### A hunt through crystals of space group P2/m for a given volume per atom

This search runs through 13 crystals of space group P2/m, one rVV10 calculation in the unnamed code at a time, until a volume per atom of 35.095 Å³, within 0.600 Å³, turns up.

The mean atomic mass of every candidate is already known, as the table below lists.

```
candidate	mean atomic mass (u)
TiCoTe4	103
PtMoSe4	101
ZrMoS4	53
ZrPtS4	69
ZrHfS4	66
GeSnI4	116
HfSnS4	71
TiSnS4	49
TiPdTe4	111
IrOsTe4	149
PtWTe4	148
Pt3SnSe4S4	96
Zr2MoSnSe8	86
```

The search draws on a trend in earlier results for crystals of space group P2/m. Those with a higher mean atomic mass mostly show a larger volume per atom. The search starts with GeSnI4. Its volume per atom is 39.273 Å³. That is too high, so we pick a crystal with a lower mean atomic mass: Pt3SnSe4S4, with 96 u. It gives 21.647 Å³. A linear estimate places the target at a mean atomic mass of about 111 u. The candidate nearest to that is TiPdTe4, at 111 u, and it gives 27.753 Å³. After three runs, the search ends without a match. The results so far and the rule that guides the search put the mean atomic mass of the wanted crystal between 111 u and 116 u, yet none of the untried candidates falls in that range. The closest result belongs to GeSnI4, at 39.273 Å³.